The strain along [110] under uniaxial stress is varied until the volume per atom of Co3NiSi8 (Pm-3m) lies within 0.007 Å³ of 12.887 Å³. The volume per atom is obtained with PET-OMat-S in UPET. Only the settings -1, 0, +1 and +2 % are available for calculation.

The first run, at 0 %, gives 12.840 Å³. The search has so far given a value that is too low. We used the fact that stretching a crystal usually gives it more volume to choose the next setting. That setting is +1 %. The result is 12.891 Å³. This result matches the target of 12.887 Å³ within the tolerance. The search ends here, after two runs. An interpolation between the runs gives about +0.92 % for exactly 12.887 Å³.